**A crystal with a chosen minimum direct gap from among crystals of space group C2/m**

We search 9 crystals of space group C2/m for one with a minimum direct gap of 0.692 eV (to within 0.070 eV), calculating candidates one by one with PBE in Quantum ESPRESSO.

For each candidate, the formation energy is already known from earlier calculations:

\begin{tabular}{lr}
\hline
candidate & formation energy (eV/atom) \\
\hline
Ba2SnPbO6 & -1.894 \\
CdPb5Te6 & -0.385 \\
Ca4AsPI2 & -1.478 \\
Sr4ScNbO8 & -3.001 \\
Sc2GaN3 & -1.229 \\
Ga2AsP & -0.251 \\
ScAlCu2O4 & -2.157 \\
Y6GaInN8 & -1.218 \\
YScSi2O7 & -3.181 \\
\hline
\end{tabular}

Since earlier results for crystals of space group C2/m mostly pair a higher formation energy with a smaller minimum direct gap, we choose candidates accordingly.

Our first calculation, for Y6GaInN8, yields 0.963 eV. The value is above the target. The next candidate should have a higher formation energy. CdPb5Te6 has -0.385 eV/atom, and it gives 0.946 eV. The result is above the target. Next is Ga2AsP, with a higher formation energy of -0.251 eV/atom, giving 0.683 eV. The calculation for Ga2AsP gives 0.683 eV and meets the target, so the search ends after three runs.